### Finding the pressure that gives Ge (P6_3/mmc) a wanted elastic constant C13

Question: at what pressure is the elastic constant C13 of Ge (P6_3/mmc) equal to 31 GPa, within 1 GPa? Method: PBEsol calculations with VASP. Keep in mind that runs can be done at 0, 1.5, 3 and 6 GPa and nowhere in between.

The first run, at 0 GPa, gives 24 GPa. The first result, taken at an end of the range, was too low. That leaves settings on one side only, so we go on with 1.5 GPa, which yields 31 GPa. This meets the target within the tolerance, and the search ends.